Of 10 crystals that contain antimony, one is sought whose Fermi velocity comes to 14.27 ×10⁵ m/s, within 0.30 ×10⁵ m/s. Each candidate is calculated in turn with PBEsol in GPAW 26.7.0. The mean nearest-neighbour distance of each candidate is known from earlier calculations and is listed below.

```
candidate     structure  mean nearest-neighbour distance (Å)
B2SbN              P3m1                                 1.78
GaSb               Cmcm                                 2.84
BiSb             P4/mmm                                 3.14
YSbTeSe             R3m                                 2.92
GaSb          CsCl type                                 3.06
MgPdSb     half-Heusler                                 2.71
Li2PdSb           F-43m                                 2.73
SnSb        zinc blende                                 2.92
AlSb           P6_3/mmc                                 2.69
Au2SbCl             R3m                                 2.48
```

Earlier results for crystals that contain antimony show that those with a larger mean nearest-neighbour distance mostly have a higher Fermi velocity. This guides the choice among the candidates.

Starting with YSbTeSe, the result is 4.39 ×10⁵ m/s.

The value is too low. With a larger mean nearest-neighbour distance of 3.14 Å, BiSb is next and gives 14.10 ×10⁵ m/s.

The result lies within the tolerance, so this crystal is the one sought. The search took two runs.